## Volume per atom of Cd2TeSe (R-3m) as a function of strain along [0001] under uniaxial stress

Search over strain along [0001] under uniaxial stress for Cd2TeSe (R-3m). Goal: volume per atom = 24.415 Å³ within 0.010 Å³. Runs: revPBE+D3(BJ), CP2K. Runs are available only at -1.2, 0, +1.2 and +2.4 %.

At +2.4 %: 24.675 Å³. +1.2 % was chosen next because stretching a crystal usually gives it more volume and the value so far is too high. It gives 24.587 Å³. From a linear fit to the last two runs, target near -1.1 %. Closest setting -1.2 % gives 24.416 Å³. This is within the tolerance around the target of 24.415 Å³, so the search ends here after three runs.

For reference, the runs in the order performed:

```
strain (%)  volume per atom (Å³)
2.4                       24.675
1.2                       24.587
-1.2                      24.416
```